Here, 11 crystals of two elements are candidates for a volume per atom of 13.76 Å³, with a tolerance of 0.80 Å³. Their volumes per atom are calculated singly with MS-PBEl, run in VASP, until one fits.

The table below gives the known mean atomic mass of every candidate.

| candidate | mean atomic mass (u) |
|---|---|
| Al2Co (antifluorite) | 37.6 |
| BeO (zinc blende) | 12.5 |
| Si5Sn7 (Pm) | 80.9 |
| CdTe (zinc blende) | 120.0 |
| Mn2P (I4/mcm) | 46.9 |
| ZrTe (Pnma) | 109.4 |
| InNi3 (I4/mmm) | 72.7 |
| CrB2 (P6/mmm) | 24.5 |
| Ru3As (Pm-3n) | 94.5 |
| InAg3 (I4/mmm) | 109.6 |
| InN (zinc blende) | 64.4 |

The choice of candidates is guided by a trend seen in earlier results for crystals of two elements, in which a higher mean atomic mass is mostly accompanied by a larger volume per atom.

The first candidate is InAg3, whose volume per atom comes out as 18.18 Å³. Too high, then. Moving to a lower mean atomic mass leads to Ru3As (94.5 u), for which the calculation returns 14.14 Å³. With this value close to 13.76 Å³, the search has found its crystal after two runs.